# Which share of Te replaced by S gives Bi2Sb2Te3Se3 (Pm) the maximum zone-centre vibration frequency I want

At which share of Te replaced by S does the maximum zone-centre vibration frequency of Bi2Sb2Te3Se3 (Pm) reach 183.7 cm⁻¹, within 3.0 cm⁻¹? I answered this with PET-MAD-S 1.6+D3(BJ) calculations in UPET 0.3.1. I have 0, 33.3, 66.7 and 100 % to choose from when setting up runs, and nothing in between.

I started at 66.7 %, which gives 235.9 cm⁻¹. Since the result is too high and I could not yet tell which way to move, I tried 0 %: 182.4 cm⁻¹. The target of 183.7 cm⁻¹ is met within the tolerance, and the search stops.